The task: find the biaxial strain in the (001) plane at which MgZn2O3 (C2/m) has a band gap of 1.63 eV, give or take 0.01 eV. Calculations with PBEsol, run in Quantum ESPRESSO, will answer it. Keep in mind that runs can only be done at the following settings: -1.5, -0.75, 0, +0.75 and +1.5 %.

At +0.75 %, the first run comes out at 1.54 eV. The value is too low. To learn which way to move, we need a second point, so we run at -0.75 % and get 1.63 eV. We are now within the tolerance, which ends the search after two runs.